### RbCl (CsCl type): adjusting the biaxial strain in the (110) plane to reach a set strain normal to the plane

The task in this exercise is to find the biaxial strain in the (110) plane that brings the strain normal to the plane of RbCl (CsCl type) to 0.404 %, to within 0.070 %, using PBEsol as implemented in VASP 6.6.1. Calculations are available only at the following settings: -1, -0.5, +0.5 and +1 %.

At -1 %, the first result is 0.738 %.

The value so far is too high. Because a crystal that is stretched in a plane usually gets thinner across it, the next setting should lie on the side this indicates, so we try -0.5 %. It gives 0.372 %. With this result inside the tolerance, the search ends after two runs.